Pressure as a means of adjusting the lattice parameter b of InI (Cmcm)

Calculations with PBEsol in Quantum ESPRESSO were used to find the pressure at which InI (Cmcm) has a lattice parameter b of 11.99 Å, within 0.02 Å. No setting other than 0, 1, 2, 3 and 4 GPa is accessible to the calculations.

At 2 GPa, the first calculation gave 12.14 Å. So far the result is too high. It is known that pressure usually shortens the lattice parameters. The search therefore moves to 4 GPa. There the value is 11.93 Å. The last two runs define a straight line that meets the target at roughly 3.4 GPa. The nearest setting we could use was 3 GPa, and it gave 12.03 Å. No available setting meets the tolerance. The results for 3 GPa and 4 GPa, two adjacent settings, lie on either side of 11.99 Å. The better of these is 3 GPa, giving 12.03 Å. Interpolating linearly between them, the target would be reached at about 3.4 GPa.